Adjusting biaxial strain in the (001) plane to reach a chosen volume per atom in FeCoNiPt (Pmmm)

The question addressed is which biaxial strain in the (001) plane gives FeCoNiPt (Pmmm) a volume per atom of 11.67 Å³ to within 0.01 Å³. The answer comes from a series of EAM calculations in LAMMPS. Calculations are limited to a fixed set of settings, namely -1, 0, +1 and +2 %.

The first run, at 0 %, gives 11.73 Å³. It is known that stretching a crystal usually gives it more volume. With the value so far too high, the workflow continues on the side this indicates and calculates −1 %, which yields 11.67 Å³. This result lies within the tolerance around the target of 11.67 Å³, so the search stops here after two runs.